Goal: a maximum zone-centre phonon frequency without LO shift of 528.3 cm⁻¹, within 20.0 cm⁻¹, among 11 crystals that contain tin. Method SevenNet-l3i5, program SevenNet, one crystal per run. Earlier calculations give the following volume per atom for the candidates.

| candidate | volume per atom (Å³) |
|---|---|
| Fe6SiSn (R-3m) | 12.454 |
| Si4SnC5 (I-4) | 11.474 |
| AlGaSnO5 (P2/m) | 11.696 |
| NiAuSn4 (P4/mmm) | 23.667 |
| HfSnO4 (P-4m2) | 11.685 |
| In2SnO5 (Pnma) | 14.921 |
| ZnSnO2 (P3m1) | 16.076 |
| CoNiAu2Sn4 (C2/m) | 20.147 |
| Si2Ge3Sn (I-4m2) | 24.163 |
| Mg2TiSnO6 (P4mm) | 13.589 |
| Li2Hg2Sn2Sb3As (Fmm2) | 29.390 |

Previous results for crystals that contain tin: larger volume per atom, mostly lower maximum zone-centre phonon frequency without LO shift. Used to order the candidates.

First candidate: In2SnO5. Maximum zone-centre phonon frequency without LO shift: 819.8 cm⁻¹. Above target. The next candidate, CoNiAu2Sn4, has a larger volume per atom of 20.147 Å³ and returns 199.4 cm⁻¹. From the last two results, linearly, target at volume per atom ≈ 17.376 Å³. ZnSnO2 comes closest with 16.076 Å³ and gives 514.9 cm⁻¹. This crystal fits. No further candidates checked.